The question here is at which biaxial strain in the (0001) plane the volume per atom of LaAuGe (P6_3mc) reaches 24.151 Å³, to within 0.030 Å³. We answer it with r2SCAN calculations in VASP 6.6.1. The set of possible runs is fixed: -1.5, -0.75, 0, +0.75 and +1.5 %.

We start at 0 %, which gives 23.856 Å³.

As stretching a crystal usually gives it more volume, and the result so far is too low, +1.5 % is tried next. It yields 24.143 Å³.

That is within the tolerance, and the search is complete.